Calculations with PBE+D3(BJ) in GPAW 26.7.0 are used to find the biaxial strain in the (0001) plane at which the minimum direct gap of MoSeS (P3m1) equals 0.761 eV to within 0.010 eV. Only the settings -0.75, 0, +0.75 and +1.5 % were available for the runs.

First, 0 % is tried, giving 0.854 eV.

The value is too high. Which way to move is not yet known from one run, so +0.75 % is tried next and gives 0.766 eV.

Here the tolerance is met, and the search stops after two runs in total.